## InGaZnO4 (R3m): setting the in-plane stress by biaxial strain in the (0001) plane

We want to know at what biaxial strain in the (0001) plane the in-plane stress of InGaZnO4 (R3m) comes to 2.653 GPa, give or take 0.500 GPa. To find out, we run PET-OMAD-S in UPET 0.3.1. The settings we are able to run are -2, -1, +1 and +2 %, and no others.

The first setting is -2 %, which gives -5.851 GPa.

A value that is too low has to be corrected, and because more stretching needs more tensile stress, the correction means going to -1 %. That run gives -2.814 GPa.

The linear estimate from the last two runs is about +0.8 %. At +1 %, the nearest available setting, we get 2.482 GPa.

That falls within the tolerance, so the search is finished.